Calculations with MACE 0.3.16 at the MACE-MPA-0 level are used to find the biaxial strain in the (100) plane at which TiZn2Pd (P4/mmm) has a mean nearest-neighbour distance of 2.6751 Å ± 0.0005 Å. No runs are provided outside the set -0.8, 0, +0.8 and +1.6 %.

The first run, at -0.8 %, gives 2.6651 Å.

+0.8 % is chosen next. The value so far is too low, and stretching a crystal usually moves its atoms apart. The run with +0.8 % gives 2.6708 Å.

A linear estimate based on the last two runs gives +2.01 %. The closest available setting is +1.6 %. It yields 2.6754 Å.

This is within the tolerance, and the search ends.